Searching crystals of three elements for a chosen formation energy

Among 12 crystals of three elements, we calculate the formation energy of one candidate at a time with MACE-MPA-0 in MACE 0.3.16, looking for one within 0.100 eV/atom of −0.432 eV/atom. We can start from earlier results, which give the following values of mean nearest-neighbour distance for the candidates.

```
candidate  structure  mean nearest-neighbour distance (Å)
Fe2Ni2Pt          Cm                               2.5180
NiRhRu2         P3m1                               2.5968
ZnCdSe2         P3m1                               2.5449
ZrHf2O6         C222                               1.9563
Al4CuRh         I422                               2.5679
Zn2SO         P4/mmm                               2.3273
Li2TiO3         Immm                               1.9968
Gd2SbO2       I4/mmm                               2.5129
Ga5AsP4         Imm2                               2.3909
PrTiO3          R-3c                               2.0993
CrFeRh2         Pmmm                               2.6281
AlInO3          Imma                               1.9578
```

The choice is guided by a pattern seen earlier in crystals of three elements. Those whose mean nearest-neighbour distance is larger mostly have a higher formation energy. Our first calculation, for NiRhRu2, gives 0.064 eV/atom. That is too high, so the next pick has a smaller mean nearest-neighbour distance: Gd2SbO2, at 2.5129 Å. It gives −2.772 eV/atom. A linear estimate from the last two results points to a mean nearest-neighbour distance near 2.5821 Å. Of those still untested, Al4CuRh is closest at 2.5679 Å, and it comes out at −0.483 eV/atom. That settles it: this crystal is the one we were after.